This example searches 13 crystals of space group P4mm for a Fermi velocity of 2.073 ×10⁵ m/s, within 0.100 ×10⁵ m/s. Using GPAW with PBE, we calculate the candidates one by one. For each candidate, the volume per atom is known from earlier calculations:

| candidate | volume per atom (Å³) |
|---|---|
| Hf2ZnPt | 18.4 |
| TiFeCoPt | 13.7 |
| NiPtSiGe | 14.2 |
| ZnCrAlFe | 13.4 |
| TiNbCoRu | 14.6 |
| TiAlCuAg | 15.4 |
| NbAlNiCu | 13.7 |
| ZnFeNiSn | 14.5 |
| NbAlCoCu | 13.5 |
| Ti2ZnPt | 15.8 |
| TiTaGe2 | 16.8 |
| Zr2ZnPt | 18.8 |
| MnFeNi2 | 11.0 |

Earlier results for crystals of space group P4mm show that those with a larger volume per atom mostly have a higher Fermi velocity, and this guides the choice of candidates.

The search starts with ZnFeNiSn, which gives 2.972 ×10⁵ m/s.

This is above the target. A smaller volume per atom should help. ZnCrAlFe has a volume per atom of 13.4 Å³, and its result is 2.447 ×10⁵ m/s.

Too high. MnFeNi2, with a smaller volume per atom of 11.0 Å³, comes next. It yields 2.067 ×10⁵ m/s.

Since the result lies within the tolerance of the target, this is the crystal we were searching for.